# Matching a target band gap within crystals that contain calcium

The question is which of 9 crystals that contain calcium has a band gap of 1.670 eV, within 0.070 eV. The band gap is calculated with PBE in GPAW 26.7.0, one candidate at a time. Earlier calculations have already provided the formation energy of every candidate, summarised in the table that follows.

| candidate | structure | formation energy (eV/atom) |
|---|---|---|
| CaCdF4 | Pmmn | −3.033 |
| CaAlAgAs2 | Pmmm | −0.137 |
| Ca2TaBiO6 | Pmm2 | −2.367 |
| Ca6BiPCl6 | P4/mmm | −1.926 |
| CaHgGeSe3 | P-6 | −0.577 |
| CaZrPd6Si4 | P6/mmm | −0.594 |
| CaLi2Si | P4/mmm | −0.002 |
| CaTiTeO2 | P4/mmm | −1.907 |
| CaTl3 | Cu3Au type | −0.240 |

Earlier results for crystals that contain calcium point to a tendency for the band gap to be smaller when the formation energy is higher, and the search makes use of this.

The calculation for CaTiTeO2, the first candidate, yields a band gap of 0.689 eV. The value is too low, which points to a lower formation energy. The next choice, CaCdF4 at −3.033 eV/atom, yields 4.169 eV. A straight line through the last two results puts the target at a formation energy of about −2.224 eV/atom. Of the candidates left, Ca2TaBiO6 comes nearest, at −2.367 eV/atom, and gives 1.694 eV. The target of 1.670 eV is met by Ca2TaBiO6, at 1.694 eV, after three runs in total.